Which of 13 crystals that contain germanium reaches a longitudinal speed of sound of 4.7 km/s, within 0.1 km/s? PET-OMAD-S calculations in UPET test one candidate at a time.

The table lists the volume per atom of each candidate, as known from earlier calculations.

| candidate | structure | volume per atom (Å³) |
|---|---|---|
| Si4Ge5Pb | I-4m2 | 23.0 |
| ZnPtGe2 | P-3m1 | 17.6 |
| PdPtGe2 | Pmc2_1 | 16.0 |
| MgIn2GeN4 | I-4 | 13.5 |
| Zr3Si2GeN8 | Pm | 13.5 |
| Ti4Si3Ge | P2/m | 14.5 |
| Si2GeSn | Fmm2 | 25.3 |
| WMoSi2Ge2 | Amm2 | 14.1 |
| Ge2B13 | R-3m | 9.3 |
| TiNbSi3Ge | C2 | 14.5 |
| GeSnO3 | cubic perovskite | 12.9 |
| ZrTaGe2 | R-3m | 18.6 |
| Si7Ge3C4 | Cm | 14.0 |

For crystals that contain germanium, earlier results suggest that the longitudinal speed of sound is mostly lower where the volume per atom is larger, so the choice follows the volume per atom.

Starting with Ti4Si3Ge, the calculated longitudinal speed of sound is 6.1 km/s. To come down, the next choice is ZrTaGe2, whose volume per atom of 18.6 Å³ is larger. It gives 4.8 km/s. This is the crystal that was wanted, and the search ends.